In2Cu2Se3S (C2): adjusting the strain along [010] under uniaxial stress to reach a given volume per atom

Using Quantum ESPRESSO and PBE, we look for the strain along [010] under uniaxial stress at which the calculated volume per atom of In2Cu2Se3S (C2) equals 24.425 Å³, allowing a deviation of 0.006 Å³. The set of possible settings is fixed: runs can be made at -0.8, 0, +0.8 and +1.6 %, but not at any other value.

At 0 %, where we start, the calculation gives 24.366 Å³. Our current result is too low, and we know that stretching a crystal usually gives it more volume. This tells us which side of the range to search, and the next run, with +1.6 %, gives 24.466 Å³.

The linear estimate based on the last two runs is about +0.94 %. Since +0.8 % is the nearest setting we have, we run there and find 24.427 Å³. The result is within the accepted tolerance, so we can stop.